**Biaxial strain in the (0001) plane as a route to a target volume per atom in ZnSe (R3m)**

To find the biaxial strain in the (0001) plane that brings the volume per atom of ZnSe (R3m) to 24.251 Å³ within 0.030 Å³, runs with MACE-MPA-0 in MACE are made at several settings. Runs could be performed at 0, +0.5, +1 and +1.5 % and at no other settings.

Starting at 0 %, the value obtained is 23.766 Å³. Here the value was too low, and stretching a crystal usually gives it more volume. The next setting chosen on that basis was +1 %, giving 24.100 Å³.

The last two runs, joined by a straight line, point to about +1.45 %. The closest available setting, +1.5 %, gives 24.268 Å³. The result falls within the tolerance, which concluded the search.